Sought here is the biaxial strain in the (100) plane at which Fe2CoNi2Pd3 (Pmmm) attains a mean nearest-neighbour distance of 2.507 Å, within 0.001 Å, as calculated with LDA in VASP. At present, runs can be set up at -1.5, 0, +1.5 and +3 % only.

With the first setting, 0 %, the value is 2.504 Å.

This is below the target, and one run does not show which way to go, so a second run is made at +1.5 %. It gives 2.500 Å.

The last two runs, joined by a straight line, point to about −1.1 %. Taking the nearest setting, −1.5 %, gives 2.507 Å.

With this, the search is complete after three runs.